# Finding the biaxial strain in the (001) plane that gives ZrTiPb2O6 (Amm2) a set density

The density of ZrTiPb2O6 (Amm2) depends on the biaxial strain in the (001) plane. We look for the setting that gives 7.965 g/cm³, within 0.007 g/cm³. Each run uses PBEsol in VASP 6.6.1. Our data set gives results at 0, +0.75, +1.5 and +2.25 % only.

Run one uses 0 % and yields 8.006 g/cm³. Physics points the way here: stretching a crystal usually lowers its density. With the value too high, we pick +0.75 %. The result is 7.970 g/cm³. This meets the target of 7.965 g/cm³. The search ends.